Finding the biaxial strain in the (001) plane that gives TiNbC2 (P4/mmm) the wanted volume per atom

This entry tracks the search for the biaxial strain in the (001) plane that brings the volume per atom of TiNbC2 (P4/mmm) to 11.45 Å³, within 0.04 Å³, using SevenNet-l3i5 calculations in SevenNet. We only have calculations at 0, +1.5, +3 and +4.5 %, so those are the settings to choose from.

The search begins at 0 %, with a result of 10.90 Å³.

So far the result is too low. We know that stretching a crystal usually gives it more volume, so the search moves to +3 %. That run gives 11.46 Å³.

This is close enough to the target of 11.45 Å³, and the search ends after two runs.